How pressure controls the lattice parameter a of ScAlIn4N6 (P3m1)

The task: find the pressure at which the lattice parameter a of ScAlIn4N6 (P3m1) comes to 3.434 Å, within 0.007 Å. The runs use PBEsol in the unnamed code. Each run must use one of the listed settings. These are 0, 5, 10, 15 and 20 GPa.

The search begins at 0 GPa, with a result of 3.456 Å. Here the result is too high. It is known that pressure usually shortens the lattice parameters. Following this, we try 10 GPa. It yields 3.387 Å.

The linear estimate from the last two runs is 3.2 GPa. Nearest to that is 5 GPa, which gives 3.419 Å. At this point the search stops. Neither 0 GPa nor 5 GPa is within the tolerance, although 3.434 Å lies between their results. The two are neighbours. Closest is 5 GPa, with 3.419 Å. Interpolating linearly gives about 3.0 GPa for the target.

Below, the same runs are shown as a table, from first to last.

\begin{tabular}{lr}
\hline
pressure (GPa) & a (Å) \\
\hline
0 & 3.456 \\
10 & 3.387 \\
5 & 3.419 \\
\hline
\end{tabular}